## Finding the biaxial strain in the (001) plane that gives NaIO4 (I4_1/a) the wanted mean nearest-neighbour distance

At which biaxial strain in the (001) plane does the mean nearest-neighbour distance of NaIO4 (I4_1/a) reach 1.987 Å, within 0.002 Å? To answer this, we ran optB88-vdW calculations in CP2K. Keep in mind that results exist only at -3, -1.5, 0, +1.5 and +3 %.

We start at -1.5 %, which gives 1.960 Å.

So far the result is too low. We know that stretching a crystal usually moves its atoms apart, so the search moves to +1.5 %. That run gives 1.979 Å.

From the last two runs, a linear estimate gives roughly +2.8 %. The next run is at +3 %, the nearest available, and gives 1.986 Å.

It is within the tolerance, so the search is done after three runs.